PBE+D3(BJ) calculations in the unnamed plane-wave code, one candidate at a time, seek a volume per atom of 16.339 Å³ (within 0.500 Å³) among 12 crystals of three elements.

The candidates, with their known mean atomic mass:

| candidate | structure | mean atomic mass (u) |
|---|---|---|
| Al3B5As8 | P3m1 | 46 |
| VSnS4 | C2/m | 50 |
| PtSnSe4 | P-3m1 | 105 |
| V2Se3S | P-3m1 | 62 |
| Al3B5P8 | Pm | 24 |
| In4Se3S3 | P2/m | 79 |
| Ga3InTe4 | P3m1 | 104 |
| MoSeS | R3m | 69 |
| MgSnO2 | Imma | 44 |
| BiSI | Pnma | 123 |
| Hf4Se3S5 | Cm | 93 |
| PtSeS | C2 | 102 |

For crystals of three elements, earlier results link a higher mean atomic mass mostly to a larger volume per atom. The search uses this to choose candidates.

1. The search starts with Al3B5P8, whose volume per atom comes out as 14.636 Å³.
2. To bring the value up, MgSnO2 with a higher mean atomic mass (44 u) is calculated next: 16.402 Å³.

The target of 16.339 Å³ is met by MgSnO2, with 16.402 Å³, after two runs.